At which pressure does the lattice parameter c of Rh5B4 (P6_3/mmc) come to 20.0080 Å, within 0.0400 Å? We answer this with calculations using PET-OMat-S in UPET 0.3.1. The setup permits runs at 0, 5, 10, 15 and 20 GPa. No intermediate or further settings enter the calculation.

At 15 GPa, the first calculation yields 19.7323 Å. The current value is too low. Since pressure usually shortens the lattice parameters, the search moves to 5 GPa, which gives 20.0892 Å. We narrow the range between 5 GPa and 15 GPa with a run at 10 GPa. It yields 19.8872 Å. The target of 20.0080 Å lies between the results for the neighbouring settings 5 GPa and 10 GPa, but neither result falls within the tolerance. The closest is 5 GPa with 20.0892 Å. A straight line between the two results reaches the target at about 7.0 GPa.